Finding the biaxial strain in the (0001) plane that gives Ge7Sn (P3m1) a target density

At what biaxial strain in the (0001) plane does the density of Ge7Sn (P3m1) reach 5.161 g/cm³, within 0.010 g/cm³? We answer this with PBEsol calculations in SIESTA 5.4.2. Calculations can only be run at the following settings: 0, +1, +2 and +3 %.

The first run, at 0 %, gives 5.242 g/cm³. At this stage the value is too high. Given that stretching a crystal usually lowers its density, the next setting is +1 %, at 5.158 g/cm³. That meets the tolerance, and the search finishes after two runs. For exactly 5.161 g/cm³, interpolation between the runs suggests about +0.96 %.